We want the volume per atom of Ag2PS4N (Cm) at 18.483 Å³, within 0.020 Å³, and need the biaxial strain in the (001) plane that gets us there. Method: PBE+D3(BJ), program: VASP. The available settings are limited to -0.8, 0, +0.8 and +1.6 %, and the answer must be sought among these.

First run at 0 %: 18.608 Å³.
With the value too high and knowing that stretching a crystal usually gives it more volume, we step over to −0.8 %. That run gives 18.484 Å³.
That is within the tolerance, so the search stops here after two runs.